Among 9 crystals of four elements, we seek one with an effective hole mass of 1.03 mₑ within 0.03 mₑ. The calculations use LDA as implemented in SIESTA, one candidate at a time. Previous calculations provide the minimum direct gap for all candidates. The table below collects them.

```
candidate,minimum direct gap (eV)
W3MoSe2S6 (Imm2),1.26
Li2Nb2PbO7 (I4/mmm),2.09
Ga3In3WO12 (R3),2.41
Al3Ga2As3P2 (R3m),1.33
WMo3Se2S6 (Cm),1.40
Zn2Hg3Pb3Se8 (Cmm2),0.84
Li2Be2GeS (P4mm),0.93
SrCdAsF (P4/nmm),1.04
AlGaIn2N4 (Pm),0.85
```

Earlier results for crystals of four elements show that a larger minimum direct gap mostly goes with a larger effective hole mass. This trend guides the choice of candidates.

We start with SrCdAsF, which gives 0.30 mₑ. Since the value is below the target, we try Al3Ga2As3P2, with a larger minimum direct gap of 1.33 eV. This gives 0.21 mₑ. Contrary to the trend, Al3Ga2As3P2 takes us further from the target. This shows that the minimum direct gap does not decide everything. We continue. Since the value is below the target, we try WMo3Se2S6, with a larger minimum direct gap of 1.40 eV. This gives 0.75 mₑ. The value lies below the target, so we move to a larger minimum direct gap. Li2Nb2PbO7 has 2.09 eV and gives 1.03 mₑ. The search is complete after four runs, as this crystal meets the target within the tolerance.